## Which of the crystals of space group I-4m2 has the wanted volume per atom?

We looked for a crystal among 9 crystals of space group I-4m2 whose volume per atom is 31.067 Å³, with a tolerance of 0.500 Å³. Each candidate was calculated in turn with PET-MAD-S 1.6 in UPET 0.3.1.

We already have the mean atomic mass for all candidates. It is given in the following table.

| candidate | mean atomic mass (u) |
|---|---|
| CdPb4Se5 | 133.61 |
| GeSb2Te2S2 | 90.78 |
| ZrSeSN2 | 46.05 |
| Mg2CdHg2Te5 | 120.02 |
| In2AgBiSe2 | 117.41 |
| SnBi2Te2S2 | 122.28 |
| MgHg4Te5 | 146.47 |
| ZrTiS4 | 44.56 |
| AlIn2As2P | 72.91 |

Our choice was guided by earlier results for crystals of space group I-4m2, where those with a higher mean atomic mass mostly also have a larger volume per atom. For ZrSeSN2, our first candidate, we get a volume per atom of 15.883 Å³. The result is too low. CdPb4Se5, with a mean atomic mass of 133.61 u, is a candidate with a higher mean atomic mass, and it gives 37.138 Å³. A straight line through the last two results puts the target at a mean atomic mass of about 108.60 u. Of the candidates left, In2AgBiSe2 comes nearest (117.41 u), and it gives 31.256 Å³. So this is the crystal we were looking for.